This record follows a search for the share of Cl replaced by Br that brings the band gap of HgGeCl6 (single layer) to 1.41 eV, within 0.03 eV. All runs used LDA in PySCF 2.15.1. The crystal structures were relaxed beforehand with a different method, PBEsol. Calculations are available only at the following settings: 0, 16.7, 50, 83.3 and 100 %.

A first calculation at 16.7 % yields 2.07 eV. That is too high, and one run alone does not show which way to go, so a second run is made at 0 %. It gives 2.33 eV. A straight line through the last two runs reaches the target at about 59 %. The nearest setting available is 50 %, which gives 1.78 eV. A linear estimate from the last two runs puts the target near 84 %. We use the closest available setting, 83.3 %, and get 1.41 eV. With this result the target of 1.41 eV is met, and the search ends.